The question is simple: for which pressure does the lattice parameter a of LuSc2AlO6 (P-6m2) come to 3.452 Å, within a margin of 0.002 Å? Calculations with LAK in VASP 6.6.1 supply the answer. Any answer has to come from a short list, since runs are available at 0, 1.5, 3 and 6 GPa and nowhere in between.

Starting at 0 GPa, we obtain 3.460 Å. Because pressure usually shortens the lattice parameters, a value that is too high points towards 1.5 GPa. Running that setting yields 3.451 Å.

Close enough to the target of 3.452 Å, that result ends the search. An interpolation between the runs places the exact value of 3.452 Å at about 1.33 GPa.